I need the pressure at which TiAl (P4/mmm) has a basal-plane Drude plasma energy of 5.454 eV, with a tolerance of 0.020 eV. To find it I ran PBEsol calculations in the unnamed plane-wave code at several settings. For this check, calculations are possible at 0, 5, 10, 15 and 20 GPa only, and I cannot add intermediate settings.

At 10 GPa the result is 5.383 eV. This is below the target, but one run alone does not show the trend. The second run, at 5 GPa, gives 5.254 eV. A straight line through the last two runs reaches the target at about 12.8 GPa. The nearest available setting is 15 GPa, which gives 5.505 eV. I have to report that none of the settings fits. 10 GPa and 15 GPa are neighbours and bracket 5.454 eV, but both are outside tolerance. Of the two, 15 GPa is closer at 5.505 eV. A linear estimate between them gives about 12.9 GPa.